Which of these 10 crystals of space group P-3m1 has a density of states near the Fermi level of 0.58 states/eV per atom, within 0.01 states/eV per atom? I calculated the density of states near the Fermi level with vdW-DF-C09 in SIESTA, one candidate at a time. The crystal structures were relaxed with PBEsol before these calculations.

I had the mean atomic mass for every candidate beforehand. Here it is:

```
candidate  mean atomic mass (u)
GaIn2Sb3                 110.77
In2BSb3                  100.95
Zr2HfN3                   67.16
AlIn2Sb3                 103.65
HfNb2CN2                  67.39
In2AuSb3                 131.98
ZrCu2P2                   56.05
Co3Ni2Ir                  81.07
Hf4Al2CN                  99.24
Si3C                      24.07
```

In earlier results for crystals of space group P-3m1, the density of states near the Fermi level is mostly higher when the mean atomic mass is higher. This trend guides the choice.

1. I began with Zr2HfN3 and got 0.29 states/eV per atom.
2. Since the result is below the target, I picked In2BSb3, with a higher mean atomic mass of 100.95 u. Its result is 0.43 states/eV per atom.
3. That is too low, so next is a crystal with a higher mean atomic mass: GaIn2Sb3, with 110.77 u. It gives 0.58 states/eV per atom.

This is the crystal I was looking for, so the search ends here.